The task: find the biaxial strain in the (010) plane at which Ge2SeS (Pmn2_1) has a band gap of 1.62 eV, to within 0.02 eV. We compute with HSE06@PBE in GPAW. All structures were relaxed with rev-vdW-DF2 before these calculations. Runs are possible at 0, +0.8, +1.6 and +2.4 %, and at no other setting.

The search begins at +0.8 %, which gives 1.45 eV. That is too low, and one run does not show which way to go, so we try 0 %. It gives 1.24 eV. A linear estimate puts the target at about +1.45 %. The closest available setting is +1.6 %, which yields 1.58 eV. Still short of the target, we step further to +2.4 %, which returns 1.63 eV. That is close enough to the target 1.62 eV, and the search ends. It takes four runs in total.